Problem: find the share of Zn replaced by Cu for which the mean nearest-neighbour distance of ZnS (zinc blende) is 2.3009 Å, within 0.0090 Å. Method: calculations with PET-OMAD-S, carried out in UPET. Calculations can only be carried out at the following settings: 0, 25, 50, 75 and 100 %.

At 50 %, the first calculation gives 2.2538 Å. The first result falls short of the target. A second point is needed to see the direction, so we calculate at 25 % and get 2.2728 Å.

The result improved without reaching the target. Continuing in the same direction to 0 % yields 2.3199 Å. No setting meets the target. The target of 2.3009 Å falls between the results for 0 % and 25 %, two neighbouring settings, yet both miss it by more than the tolerance. The nearest result comes from 0 %, at 2.3199 Å, and a straight line between the two gives roughly 10 %.